**Screening crystals of three elements for a wanted elastic constant C11**

The question for this entry: which of 12 crystals of three elements has an elastic constant C11 of 115 GPa, within 8 GPa? We calculate the elastic constant C11 with PET-OMat-S in UPET, one candidate at a time.

The table below lists the volume per atom of each candidate, taken from earlier calculations.

```
candidate     structure  volume per atom (Å³)
NiPdGe2            Pmm2                 14.73
Pb2SeS             P3m1                 35.24
TiAl5Co          P4/mmm                 15.38
Co7Pd2Sn3          P3m1                 14.02
Co3TeO6              R3                 11.10
Zr3Hf2Al            R32                 21.82
LiGaSi     half-Heusler                 16.91
AlSbP2              R3m                 26.53
ZrWTe8             P422                 30.36
LaOs3Sn2         P6/mmm                 20.36
Fe2SiGe           P-6m2                 13.67
AlIn4P5             R3m                 25.24
```

A useful guide for crystals of three elements: in earlier results, a larger volume per atom mostly came with a lower elastic constant C11. We choose candidates with this in mind. We begin with AlSbP2 and obtain 90 GPa. To bring the value up we choose a smaller volume per atom: AlIn4P5 has 25.24 Å³ and gives 112 GPa. This is close enough to the target of 115 GPa, and the search ends with this crystal after two runs.